For GeSnTeSe (R3m), the goal is a density of 5.72 g/cm³ within 0.01 g/cm³, and the biaxial strain in the (11-20) plane that gives it is sought through PET-OMat-S calculations in UPET 0.3.1. Runs are possible at -1, -0.5, 0, +0.5 and +1 % only, so the answer has to be one of these settings.

The first run, at 0 %, gives 5.80 g/cm³. The value so far is too high. Since stretching a crystal usually lowers its density, the next setting is +0.5 %, which gives 5.75 g/cm³. From a linear estimate through the last two runs, the target lies near +0.80 %, so the next run is at +1 %, the closest setting available. It gives 5.72 g/cm³. This is within the tolerance, and the search ends after three runs.